To find, among 11 crystals of space group P-3m1 that contain sulfur, the one with a density of states near the Fermi level of 0.671 states/eV per atom, within 0.020 states/eV per atom, I calculated the candidates one by one using PBE in GPAW.

The mean atomic mass, which did not need calculating, is given for each candidate in the table below.

\begin{tabular}{lr}
\hline
candidate & mean atomic mass (u) \\
\hline
Nb2BiPS4 & 69.25 \\
ScTaS2 & 72.51 \\
Nb2BiAsS4 & 74.74 \\
Cd3TeS2 & 88.16 \\
TiCrS2 & 41.00 \\
Zr2P2S & 55.29 \\
Cd3Te2S & 104.08 \\
Ba2ZrVS6 & 60.92 \\
NaVS2 & 34.51 \\
MgCu2SnS4 & 49.79 \\
Nb2BiSbS4 & 80.60 \\
\hline
\end{tabular}

Since earlier results for crystals of space group P-3m1 that contain sulfur show that a higher mean atomic mass mostly comes with a lower density of states near the Fermi level, I let this guide the choice.

1. For Nb2BiPS4, the first one I calculated, the result was 0.311 states/eV per atom.
2. The value fell short, so I went on to TiCrS2, whose mean atomic mass of 41.00 u is lower. It came out at 0.808 states/eV per atom.
3. A linear estimate from the last two results gives a mean atomic mass of roughly 48.79 u, so I took MgCu2SnS4, the nearest of those left at 49.79 u, and got 0.673 states/eV per atom.

This is therefore the crystal the search was meant to find, reached after three runs.